# Target longitudinal speed of sound in crystals of space group P-43m that contain tin: candidate search

The question is which of 10 crystals of space group P-43m that contain tin reaches a longitudinal speed of sound of 4.4 km/s within 0.1 km/s. Calculations with r2SCAN in the unnamed code address one candidate at a time. The table below lists the mean nearest-neighbour distance of every candidate, taken from earlier calculations.

| candidate | mean nearest-neighbour distance (Å) |
|---|---|
| Sc4Au4Ge3Sn | 2.7103 |
| Ge7Sn | 2.4962 |
| Sn5C3 | 2.3309 |
| GeSn4C3 | 2.2833 |
| Ge3Sn5 | 2.6905 |
| Si3Sn5 | 2.6485 |
| SiSn3C4 | 2.0218 |
| Si3Ge4Sn | 2.4459 |
| Zr4NiPd3Sn4 | 2.6927 |
| Si7Sn | 2.4004 |

Earlier results for crystals of space group P-43m that contain tin show that those with a larger mean nearest-neighbour distance mostly have a lower longitudinal speed of sound. This guides the choice of candidates. First candidate: SiSn3C4. Its longitudinal speed of sound is 7.0 km/s. Above target. Ge7Sn, whose mean nearest-neighbour distance is larger at 2.4962 Å, gives 4.9 km/s. By a linear estimate from the last two results, the target lies at about 2.6092 Å in mean nearest-neighbour distance. Next is Si3Sn5 (2.6485 Å): 4.7 km/s. A candidate with a larger mean nearest-neighbour distance should bring the value down. The next one is Sc4Au4Ge3Sn, whose mean nearest-neighbour distance is 2.7103 Å, and it gives 4.4 km/s. This crystal satisfies the search for 4.4 km/s. Total: four runs.